Among 16 crystals that contain indium, we look for a maximum zone-centre phonon frequency without LO shift of 334.5 cm⁻¹ within 20.0 cm⁻¹. Candidates are run one after another, with SevenNet-0 in SevenNet.

Here is the mean nearest-neighbour distance of each candidate, taken from earlier calculations.

| candidate | mean nearest-neighbour distance (Å) |
|---|---|
| AlInCd3O6 (R3m) | 2.1450 |
| GaIn4As4P (Imm2) | 2.5993 |
| Ga2In3As3N2 (R3m) | 2.2914 |
| AlGaIn2S6 (P-6m2) | 2.4598 |
| GaInSn2O6 (R3) | 2.0935 |
| TaInO4 (P-4m2) | 2.0526 |
| NaGaInCuO4 (P3m1) | 2.0206 |
| InCuSeS (Cc) | 2.3996 |
| InB3Sb2P2 (R3m) | 2.1220 |
| La6ZnInC2 (P4/mmm) | 2.8175 |
| GaInSbAs (R3m) | 2.5865 |
| InNi3Sn3 (Cm) | 2.6108 |
| GaInB2N4 (Cm) | 1.7215 |
| InCuO (Pma2) | 1.9657 |
| In2TeSe (P4/mmm) | 3.0644 |
| Ga3InP4 (Amm2) | 2.4080 |

Earlier results show a trend for crystals that contain indium. A larger mean nearest-neighbour distance usually comes with a lower maximum zone-centre phonon frequency without LO shift. We choose candidates with this in mind.

The search begins with GaInB2N4. The result is 867.8 cm⁻¹. Too high. Next is GaInSbAs, whose mean nearest-neighbour distance is larger, at 2.5865 Å. The result is 194.5 cm⁻¹. Fitting a straight line to the last two results points to about 2.4066 Å in mean nearest-neighbour distance. Among those left, Ga3InP4 is nearest with 2.4080 Å. Its result is 344.5 cm⁻¹. This is the crystal we wanted. We stop here.